For Sr3SiO (Pnma), the thickness of a film with (001) faces is sought at which the ionisation energy comes to 2.027 eV (within 0.040 eV). The runs use r2SCAN in the unnamed code. The accessible settings are limited to 3.5, 7, 10.6 and 14.1 Å.

The first run, at 14.1 Å, gives 1.802 eV.

An extreme setting was tried first, and its value is too low. The search therefore moves to the remaining side, starting with 7 Å, which yields 2.009 eV.

The result is close enough to 2.027 eV, and the search is complete after two runs.